The task is to find, among 15 crystals that contain sodium, one whose elastic constant C33 is 52.5 GPa within 2.0 GPa. Candidates are calculated one by one with r2SCAN, using GPAW 26.7.0.

For every candidate the volume per atom is already known from earlier calculations. The table below collects these values.

| candidate | structure | volume per atom (Å³) |
|---|---|---|
| KNaHI | P4mm | 31.85 |
| NaCuSe | P4/nmm | 18.79 |
| NaSnSb | P6_3mc | 31.76 |
| NaAlSe2 | I-42d | 26.18 |
| NaAu3Se2 | P-3m1 | 27.09 |
| NaAuTe | P6_3/mmc | 26.68 |
| NaAgSe | P4/nmm | 23.44 |
| NaBeAs | P6_3/mmc | 18.76 |
| NaGaSe2 | I-42d | 26.46 |
| NaCuAs | P6_3/mmc | 20.29 |
| NaGaS2 | I-42d | 22.93 |
| Na2CdSiS4 | I-42m | 24.25 |
| NaLi5Bi2 | P3m1 | 22.87 |
| CsNaHI | P4mm | 37.24 |
| Na3Sb | P6_3/mmc | 29.14 |

Previous results for crystals that contain sodium indicate that a larger volume per atom mostly comes with a lower elastic constant C33. Candidates are chosen with this in mind.

The first candidate is NaGaSe2, whose elastic constant C33 comes out at 27.6 GPa. Since the value falls short of the target, the search moves to NaCuSe, whose volume per atom of 18.79 Å³ is smaller. Its result is 72.9 GPa. Drawing a straight line through the last two points, one expects the target at a volume per atom of roughly 22.24 Å³. The nearest remaining crystal is NaLi5Bi2, with 22.87 Å³, which yields 53.6 GPa. This crystal is the one sought, and the search ends after three runs.